Finding the pressure that gives CdSe (wurtzite) a target lattice parameter c

For CdSe (wurtzite), we seek the pressure at which the lattice parameter c equals 6.975 Å within 0.007 Å, using PBEsol calculations in GPAW. For reference, the available settings are 0, 1, 2 and 4 GPa, and no others.

Starting at 0 GPa, the calculation gives 7.013 Å. The value so far is too high. Since pressure usually shortens the lattice parameters, the next run moves to 2 GPa, which gives 6.935 Å. From the last two runs, a linear estimate gives roughly 1.0 GPa. The next run is at 1 GPa, the nearest available setting, with a result of 6.972 Å. The result meets the target within the tolerance, which ends the search after three runs.